The volume per atom of HfSeS (P-3m1) is to be brought to 20.5 Å³, within 0.2 Å³, by choosing the pressure. rev-vdW-DF2 calculations in CP2K 2026.2 are used. Calculations are available only at 0, 2, 4 and 8 GPa.

The first run, at 0 GPa, gives 23.6 Å³. So far the value was too high. The search moved to 2 GPa because pressure lowers the volume per atom. This run gave 22.4 Å³. A straight line through the last two runs reaches the target at about 5.2 GPa. The nearest available setting is 4 GPa. It gives 21.6 Å³. By a linear estimate, the target lies at about 6.8 GPa. The run is made at 8 GPa, the nearest possible setting. It yields 20.4 Å³. This is close enough to the target. The search took four runs in all.

The table below lists all runs described above, in the order in which they were made.

| pressure (GPa) | volume per atom (Å³) |
|---|---|
| 0 | 23.6 |
| 2 | 22.4 |
| 4 | 21.6 |
| 8 | 20.4 |